A chosen change in volume per atom sought among point defects in crystals that contain cadmium

Target: a change in volume per atom of 2.265 % within 0.200 %, among 13 point defects in crystals that contain cadmium. Each candidate is calculated in turn with r2SCAN in VASP. Known distances to the site's neighbours of the candidates, taken from earlier calculations, are listed below.

| candidate | crystal structure | defect | mean distance to neighbours (Å) |
|---|---|---|---|
| Zn2CdSe3 | P3m1 | Al-doped, cell of 24 atoms | 2.4594 |
| ZnCdTe2 | P-4m2 | 12.5% Bi | 3.0573 |
| RbCdF3 | cubic perovskite | Ag-doped, cell of 35 atoms | 2.2110 |
| Cd4Se3S | P-43m | Ga-doped, cell of 32 atoms | 2.4416 |
| ZnIn4CdO8 | F-43m | Ga-doped, cell of 28 atoms | 2.0406 |
| CdAg | CsCl type | 12.5% Li | 2.8756 |
| MgCdHgTe3 | P3m1 | 16.7% Cu | 2.5957 |
| Cd6SeS5 | Cm | 20% As | 2.6427 |
| ZnCd3Se4 | P-43m | Au-doped, cell of 32 atoms | 2.5875 |
| Mg3Cd3Te5Se | P3m1 | Sb-doped, cell of 36 atoms | 3.0566 |
| CdSe | zinc blende | Ga-doped, cell of 32 atoms | 2.4794 |
| Mg2Cd2Te3Se | R3m | Bi-doped, cell of 32 atoms | 2.8484 |
| Cd2Hg5Te7 | R3m | 20% In | 2.9055 |

Among point defects in crystals that contain cadmium, those with a larger distance to the site's neighbours have mostly had a larger change in volume per atom in earlier results, which guides the search.

1. Candidate 1 is Au-doped ZnCd3Se4, with a change in volume per atom of 0.706 %.
2. Below the target, so a larger distance to the site's neighbours is tried next. Cd2Hg5Te7 with 20% In, at 2.9055 Å, gives 2.434 %.

Match found after two runs: this crystal meets 2.265 % within tolerance.